Which of these 8 crystals of two elements has a maximum zone-centre phonon frequency without LO shift of 480.3 cm⁻¹, within 10.0 cm⁻¹? The maximum zone-centre phonon frequency without LO shift is calculated for one candidate at a time with PBE in the unnamed code. For reference, the table below gives the volume per atom of the candidates, taken from earlier calculations.

| candidate | volume per atom (Å³) |
|---|---|
| Mn2Au (I4/mmm) | 15.3 |
| CuO (wurtzite) | 11.5 |
| TaIr3 (Cu3Au type) | 15.1 |
| PdPt (P4/mmm) | 15.4 |
| Al3In (Cu3Au type) | 19.3 |
| CuAu (P4/mmm) | 15.0 |
| RhRu3 (P-6m2) | 13.8 |
| B6P (R-3m) | 8.8 |

For crystals of two elements, the volume per atom and the maximum zone-centre phonon frequency without LO shift have mostly moved in opposite directions in earlier results. So we pick candidates with that in mind.

The search opens with PdPt, whose maximum zone-centre phonon frequency without LO shift is 200.2 cm⁻¹. The result is too low. We move to CuO, whose volume per atom is smaller at 11.5 Å³, and get 478.4 cm⁻¹. This is the one. No further candidates are needed.